Question: which of 12 crystals of three elements has a Debye temperature of 974.85 K, within 30.00 K? Debye temperature was calculated one candidate at a time with MACE-MPA-0 in MACE 0.3.16. The table lists the volume per atom for each candidate, from previous calculations.

| candidate | structure | volume per atom (Å³) |
|---|---|---|
| Si3GeSn2 | Cm | 25.38 |
| ZnFe6Ge | P2/m | 12.47 |
| Al2SbP | P-4m2 | 24.75 |
| Ti3CN2 | Immm | 9.67 |
| CaZnO2 | C2/m | 12.25 |
| TiMo3N4 | P2/m | 9.96 |
| Si7SnC8 | F-43m | 11.17 |
| TiPdPt2 | P4mm | 15.47 |
| Al4GaSb5 | R3m | 29.89 |
| SnPb2S3 | P-3m1 | 26.49 |
| Ni2MoSi3 | R3m | 13.89 |
| Hf6CO | P312 | 17.71 |

Among crystals of three elements, a larger volume per atom has mostly gone with a lower Debye temperature in earlier results, so the search uses that.

First candidate: ZnFe6Ge, with a Debye temperature of 350.92 K. Too low. Moving to a smaller volume per atom, I ran Ti3CN2 (volume per atom 9.67 Å³) and got 966.94 K. This crystal meets the target within the tolerance. Total: two runs.